Search over shear strain ε_xy for a target minimum direct gap of BeTe (zinc blende)

At which shear strain ε_xy does the minimum direct gap of BeTe (zinc blende) come to 3.42 eV, within 0.02 eV? Runs with LDA in the unnamed plane-wave code were made to find out. The set of settings was fixed in advance at 0, +0.29, +0.86, +1.14, +1.71 and +2 %, so runs could be made at these values only.

The run at +0.29 % came first and gave 3.53 eV.

The result exceeded the target, but a single run gave no direction. A second run at +1.14 % gave 3.38 eV.

The last two runs, joined by a straight line, met the target near +0.91 %. The next run used +0.86 %, as near as was available, and gave 3.43 eV.

The value lay within the tolerance, which ended the search.

Each run described above appears below, in the order in which it was made.

```
strain (%)  minimum direct gap (eV)
0.29                           3.53
1.14                           3.38
0.86                           3.43
```